**Setting the maximum zone-centre phonon frequency without LO shift of Ta2O5 (Pmmn) by variation of biaxial strain in the (001) plane**

For Ta2O5 (Pmmn), the biaxial strain in the (001) plane is sought at which the maximum zone-centre phonon frequency without LO shift equals 930.18 cm⁻¹ to within 4.00 cm⁻¹. The maximum zone-centre phonon frequency without LO shift is calculated with PBEsol using the unnamed plane-wave code. The accessible settings are limited to 0, +0.75, +1.5 and +2.25 %, and the answer is therefore confined to these values.

The series began at 0 %, with a result of 991.02 cm⁻¹. Because the first run was made at the extreme setting and its result was too high, the search can proceed in one direction only. The run at +1.5 % followed and gave 931.51 cm⁻¹. The target is thus met within the tolerance, and the search concludes.